Target: volume per atom of 16.861 Å³ for CdAu2Pt2Ge (P-6m2), within 0.030 Å³. Setting to vary: pressure. Calculations with PBE in Quantum ESPRESSO. We can compute at 0, 1.5, 3 and 4.5 GPa and at no other settings.

First calculation at 0 GPa gives 17.386 Å³. 3 GPa is next, because pressure lowers the volume per atom and the value so far is too high. It gives 17.033 Å³. A line through the last two points hits the target near 4.5 GPa. Closest option is 4.5 GPa. Got 16.873 Å³. This is within the tolerance of the target. The search ends.